This search seeks the biaxial strain in the (100) plane for which Al2SiO5 (Pnma) has a minimum direct gap of 6.19 eV, with a tolerance of 0.01 eV. Each run is an r2SCAN calculation performed in VASP 6.6.1. Calculations are available only at the following settings: -0.8, 0, +0.8 and +1.6 %.

The initial setting is 0 %. This gives 6.14 eV.

As the result falls short of the target and its dependence on the setting is not yet known, a second point is taken at −0.8 %, which gives 6.20 eV.

This is within the tolerance around the target, and no further runs are needed. The search required two runs in total.